**Screening crystals that contain iron for a given net spin moment per atom**

Which of 12 crystals that contain iron has a net spin moment per atom of 1.78 μB, within 0.04 μB? The net spin moment per atom is calculated with r2SCAN in the unnamed code, one candidate at a time. Before these calculations, the structures had been relaxed with LDA.

The table below collects the density of states near the Fermi level for every candidate, as found in earlier calculations.

```
candidate  structure  DOS within 0.2 eV of the Fermi level (states/eV per atom)
Fe2SeO         I-4m2                                                      0.640
Fe3CoNiPt       P3m1                                                      0.589
Fe3CoB2         Fmm2                                                      0.567
FeCo2Pt         C2/m                                                      0.821
Mn2FeCoB4         Pm                                                      0.405
Mn2FeCo         Pmmm                                                      0.492
FePt       CsCl type                                                      1.026
Fe3NiPdPt       P3m1                                                      0.606
Fe2Co3Ni3      P-4m2                                                      0.592
BiFeO3           R3c                                                      0.381
FeNi       CsCl type                                                      1.203
FeCo5Pd2        P3m1                                                      0.845
```

Among crystals that contain iron, a higher density of states near the Fermi level has mostly gone with a larger net spin moment per atom in earlier results. The search uses this to pick candidates. The search begins with FeCo5Pd2, whose net spin moment per atom is 1.54 μB. Below the target. Next is FePt, with a density of states near the Fermi level of 1.026 states/eV per atom, which is higher. The calculation gives 1.77 μB. The result is within the tolerance. This is the crystal we were searching for.